Our aim was to find a candidate among 12 crystals with the cubic perovskite structure with a band gap within 0.2 eV of 7.0 eV. The calculations were done one crystal at a time in Quantum ESPRESSO with WC.

We start from the mean nearest-neighbour distances of the candidates, which were calculated before:

| candidate | mean nearest-neighbour distance (Å) |
|---|---|
| BaZrO3 | 2.267 |
| KZnF3 | 2.196 |
| TiSnO3 | 2.114 |
| YAlO3 | 1.994 |
| NiBiO3 | 2.043 |
| SrTiO3 | 2.110 |
| SrZrO3 | 2.239 |
| AlInO3 | 1.993 |
| PbTiO3 | 2.123 |
| YCuO3 | 2.025 |
| CsCaF3 | 2.433 |
| SrHfO3 | 2.226 |

Our choice was guided by earlier results for crystals with the cubic perovskite structure, where those with a larger mean nearest-neighbour distance mostly also have a larger band gap. The first candidate is YAlO3, and its band gap comes out as 2.8 eV. This is too low, so next we tried a crystal with a larger mean nearest-neighbour distance: BaZrO3, whose mean nearest-neighbour distance is 2.267 Å. It gives 3.2 eV. Since this is too low, the next candidate should have a larger mean nearest-neighbour distance. We chose CsCaF3 (2.433 Å) and got 7.1 eV. This matches 7.0 eV within the tolerance, so the search is over.